The question here is the biaxial strain in the (0001) plane at which InGeTe3 (P-31m) attains a volume per atom of 32.27 Å³, within 0.03 Å³, and it is answered by calculations with rev-vdW-DF2 in VASP 6.6.1. Runs could be performed at -0.5, 0, +0.5 and +1 % and at no other settings.

The first run, at 0 %, gives 31.91 Å³. Here the value was too low, and stretching a crystal usually gives it more volume. The next setting chosen on that basis was +1 %, giving 32.27 Å³. That result is within the tolerance, and no further runs were needed.